Problem: at which pressure does the lattice parameter c of HfTe2 (CdI2 type) reach 6.618 Å, within 0.010 Å? We answer this with r2SCAN+D3(BJ) calculations in VASP 6.6.1. Calculations are available only at the following settings: 0, 0.5, 1 and 1.5 GPa.

A first calculation at 0 GPa returns 6.758 Å.

So far the result is too high. We know that pressure usually shortens the lattice parameters. Following that, the next run uses 1 GPa and yields 6.611 Å.

With this result inside the tolerance, the search ends after two runs.

For exactly 6.618 Å, interpolation between the runs gives about 0.952 GPa.